**Maximum atomic spin moment of CrNiAs (P-62m) as a function of biaxial strain in the (0001) plane**

For CrNiAs (P-62m), the biaxial strain in the (0001) plane is sought at which the maximum atomic spin moment equals 2.80 μB, with a tolerance of 0.01 μB. The values are obtained from calculations with PBE in the unnamed code. Only the settings -3.6, -2.4, -1.2 and 0 % are accessible to calculation.

An initial calculation at -2.4 % yields 2.68 μB. This value is too low, and a single run does not indicate in which direction to proceed. A second run is therefore made at -1.2 %, giving 2.75 μB.

Drawing a straight line through the two most recent runs gives an estimate of about -0.3 %. Of the available settings, 0 % lies nearest, and the run there gives 2.80 μB. The target of 2.80 μB is met at 0 %, where the result is 2.80 μB. In all, three runs were made.